### Finding the pressure that gives Mg3H4Se5 (P-3m1) a target minimum direct gap

For Mg3H4Se5 (P-3m1), we search for the pressure that gives a minimum direct gap of 2.41 eV within 0.02 eV, using PBE+D3(BJ) in VASP 6.6.1. Runs exist only at the following settings: 0, 2, 4 and 6 GPa.

We start at 0 GPa and obtain 2.49 eV.

A value that is too high at the outermost setting leaves only one direction open. The search therefore tries 2 GPa next and obtains 2.42 eV.

The result is close enough to the target, and no further run is needed.